Among 10 crystals that contain magnesium, one with a band gap of 2.22 eV, within 0.10 eV, is sought. Calculations use BLYP in SIESTA, for one candidate at a time. The following table lists the formation energy of the candidates. All values come from earlier calculations.

\begin{tabular}{lr}
\hline
candidate & formation energy (eV/atom) \\
\hline
MgZrN2 (P3m1) & -1.63 \\
LiMg (CsCl type) & -0.09 \\
Ba3MgO (Pm-3m) & -1.16 \\
CaMgCuS3 (P-62m) & -1.20 \\
YMg2 (P6/mmm) & -0.09 \\
MgTi2O5 (Cmcm) & -3.25 \\
LiMgP (P4/nmm) & -0.77 \\
MgZrAlIr (F-43m) & -0.71 \\
MgSiN2 (Pna2\_1) & -1.34 \\
MgTiN2 (P3m1) & -1.52 \\
\hline
\end{tabular}

For crystals that contain magnesium, a higher formation energy mostly goes with a smaller band gap. The search uses this trend to pick candidates.

The first candidate is YMg2. Its band gap comes out at 0.00 eV. The value falls short of the target. A lower formation energy is called for. MgZrN2 has -1.63 eV/atom and gives 2.21 eV. This meets the target of 2.22 eV, so the search ends here.